Identifying which of the crystals of space group C2/m meets a set longitudinal speed of sound

Among 12 crystals of space group C2/m, a crystal with a longitudinal speed of sound of 4.47 km/s, within 0.10 km/s, was sought. Candidates were calculated one after another using SevenNet-l3i5 in SevenNet. Values of volume per atom for each candidate, taken from earlier calculations, were as follows.

| candidate | volume per atom (Å³) |
|---|---|
| Al4CdSnO8 | 11.493 |
| Bi4PIO4 | 20.466 |
| Zr3CN2 | 12.616 |
| Ca2AgO3 | 14.046 |
| FeRu5Sn6 | 19.616 |
| Fe2Ni5 | 10.982 |
| Ba2PbBiO6 | 16.875 |
| Pb4SeS3 | 27.835 |
| CaCdF4 | 13.917 |
| Cr2Mo2C3 | 10.922 |
| HfGa6W | 16.150 |
| Sc2Ge3Te3Se3 | 25.612 |

Candidates were picked using a trend seen in earlier results for crystals of space group C2/m, where those with a larger volume per atom mostly showed a lower longitudinal speed of sound. Sc2Ge3Te3Se3 was calculated first and gave 3.76 km/s. To bring the value up toward the target, Bi4PIO4 was taken next for its smaller volume per atom of 20.466 Å³. The result was 3.05 km/s. Against the rule of thumb, the value for Bi4PIO4 lay further from the target, so volume per atom was not all that counted. More candidates followed. Since the last result fell short of the target, Ca2AgO3 was tried next, as its volume per atom of 14.046 Å³ was smaller. It gave 5.58 km/s. The last two results, joined by a straight line, suggested a volume per atom of about 16.863 Å³. The next run was therefore for Ba2PbBiO6, at 16.875 Å³, and gave 4.53 km/s. With a result within the tolerance around the target of 4.47 km/s, this crystal was taken as the match after four runs.